This search determines which of 11 crystals with the Heusler structure that contain platinum reaches a Fermi velocity of 7.1 ×10⁵ m/s within 0.3 ×10⁵ m/s. The Fermi velocity is obtained with LDA in FLEUR, for one candidate per run. The crystal structures were relaxed beforehand with PBEsol. Known values of mean atomic mass for all candidates:

| candidate | mean atomic mass (u) |
|---|---|
| LiGa2Pt | 85.37 |
| GaPt2Re | 161.52 |
| LiAl2Pt | 64.00 |
| LiIn2Pt | 107.92 |
| MnGaPt2 | 128.71 |
| YPt2Sn | 149.44 |
| Sc2ZnPt | 87.59 |
| BeGaPt2 | 117.22 |
| MnPt2Sb | 141.71 |
| GaPt2W | 160.93 |
| VGaPt2 | 127.71 |

Earlier results for crystals with the Heusler structure that contain platinum show that those with a higher mean atomic mass mostly have a lower Fermi velocity. This guides the choice of candidates.

For GaPt2W, the first crystal calculated, the Fermi velocity comes out as 4.5 ×10⁵ m/s.

To raise the result, MnGaPt2 is chosen, whose mean atomic mass is lower (128.71 u). Its value is 5.6 ×10⁵ m/s.

Linear estimate: target at mean atomic mass ≈ 84.77 u. Nearest remaining candidate: LiGa2Pt, mean atomic mass 85.37 u. Result: 10.8 ×10⁵ m/s.

Assuming a linear relation between the last two points gives 116.21 u. The remaining candidate closest to this in mean atomic mass is BeGaPt2 (117.22 u). Its value is 7.1 ×10⁵ m/s.

The value lies within the tolerance around the target of 7.1 ×10⁵ m/s, so this crystal is the one sought.